This search asks which biaxial strain in the (001) plane gives Zr3PbO4F6 (Fm-3m) a band gap of 2.656 eV, within 0.005 eV. The calculations are done with PBEsol in VASP. Runs can be done at -1.5, -0.75, 0, +0.75 and +1.5 %, but not at any setting in between or beyond.

We start at 0 % and get 2.757 eV. Since the result is too high and the direction is not yet known, we make a second run at -1.5 %. The result is 2.658 eV. This result is close enough, so no further runs are needed.